Which of 10 crystals of space group P3m1 that contain nitrogen has a formation energy of -1.5084 eV/atom, within 0.0500 eV/atom? To answer this, candidates are calculated one after another with LDA in CP2K.

For each candidate, the volume per atom was already available from earlier calculations:

| candidate | volume per atom (Å³) |
|---|---|
| ScAl2InN4 | 12.3 |
| Al2InN3 | 11.8 |
| Ga8Sb3As4N | 22.8 |
| AlGa3AsN3 | 13.4 |
| AlGa2N3 | 10.9 |
| Ga4SbN3 | 14.8 |
| Al3Sb2N | 21.6 |
| Al2AsN | 15.5 |
| Al5GaPN5 | 11.5 |
| GaAl3N4 | 10.4 |

For crystals of space group P3m1 that contain nitrogen, earlier results show that a larger volume per atom mostly goes with a higher formation energy, and the choice of candidates followed this trend.

1. Al3Sb2N is calculated first, with a result of -0.1260 eV/atom.
2. Since the value is too high, the next candidate is GaAl3N4, with a smaller volume per atom of 10.4 Å³. Its result is -1.5344 eV/atom.

The search stopped here, since this crystal gives the required value within the tolerance.